Locating a chosen formation energy among crystals that contain barium

Among 10 crystals that contain barium, we seek one with a formation energy of -0.885 eV/atom within 0.100 eV/atom. The calculations use PBEsol as implemented in GPAW, one candidate at a time. For each candidate, the mean nearest-neighbour distance is known from previous calculations. These values are shown below.

| candidate | structure | mean nearest-neighbour distance (Å) |
|---|---|---|
| BaInH3 | cubic perovskite | 2.30 |
| BaSrTiNbO6 | F-43m | 2.16 |
| BaMgZrHfO6 | Pmmm | 2.23 |
| Ba3Sn2 | P4_32_12 | 3.29 |
| Ba3Ti2SnO9 | P4/mmm | 2.16 |
| Ba4Y2ScSbSe10 | Cm | 2.84 |
| BaTiS3 | P6_3/mmc | 2.60 |
| BaSrZrTiO6 | F-43m | 2.16 |
| Ba3SrTa2O9 | P-3m1 | 2.18 |
| Ba2NbSbO6 | P4/mmm | 2.22 |

In earlier results for crystals that contain barium, a larger mean nearest-neighbour distance usually accompanies a higher formation energy. Candidates are chosen with this in mind.

The search begins with Ba3Ti2SnO9. Its formation energy is -2.885 eV/atom. This falls short of the target. The next candidate has a larger mean nearest-neighbour distance. We choose Ba4Y2ScSbSe10, with 2.84 Å, which yields -1.711 eV/atom. The result is too low. We therefore pick a crystal with a larger mean nearest-neighbour distance: Ba3Sn2, at 3.29 Å. It gives -0.695 eV/atom. A total of three runs did not yield the wanted crystal. The search rule, together with these results, points to a mean nearest-neighbour distance between 2.84 Å and 3.29 Å. None of the untried candidates has a mean nearest-neighbour distance within these bounds. The result closest to the target was that of Ba3Sn2, at -0.695 eV/atom.